# On the strain along [100] under uniaxial stress at which MnFeCoNi (Pmm2) attains a set maximum atomic spin moment

The search concerns MnFeCoNi (Pmm2): which strain along [100] under uniaxial stress gives a maximum atomic spin moment of 2.426 μB, within 0.006 μB? It is carried out with PBEsol in SIESTA 5.4.2. No settings other than -0.8, 0, +0.8 and +1.6 % are available for runs.

The search begins at 0 %, which gives 2.392 μB. This lies below the target. For a second point, the run at -0.8 % gives 2.354 μB.

The last two runs, joined by a straight line, point to about +0.72 %. At +0.8 %, the nearest available, 2.429 μB is obtained. This is close enough to the target. The search was completed in three runs.

The runs are collected in the following table, in the order in which they were carried out.

```
strain (%)  max. spin moment of an atom (μB)
0                                      2.392
-0.8                                   2.354
0.8                                    2.429
```